The search described below seeks the pressure at which SrO (CsCl type) has a volume per atom of 13.993 Å³, within 0.100 Å³, with every run done with PBEsol in Quantum ESPRESSO. Runs are available at 0, 5, 10, 15 and 20 GPa and at no other settings, which means the setting in question can only be one of these.

The first run, at 0 GPa, gives 14.610 Å³. It is known that pressure lowers the volume per atom. With the current value too high, this pointed the search toward 5 GPa, and the run there gave 13.966 Å³. That is close enough to 13.993 Å³ to fall within the tolerance, and no further runs were needed.